At which biaxial strain in the (001) plane does the static permittivity of Zr2HfTiO8 (I-42m) reach 47.13, within 0.40? Calculations with PBEsol in the unnamed code answer this. Calculations can only be carried out at the following settings: 0, +0.75, +1.5 and +2.25 %.

At 0 %, the first calculation gives 39.50. Next comes +1.5 %, which gives 43.04. It is chosen because the first run, made at the extreme setting, gave a value that was too low, so only settings on the opposite side are left to try. The direction was right, the step too short. A run at +2.25 %, further in the same direction, gives 46.87. This meets the target of 47.13 within the tolerance, and the search ends.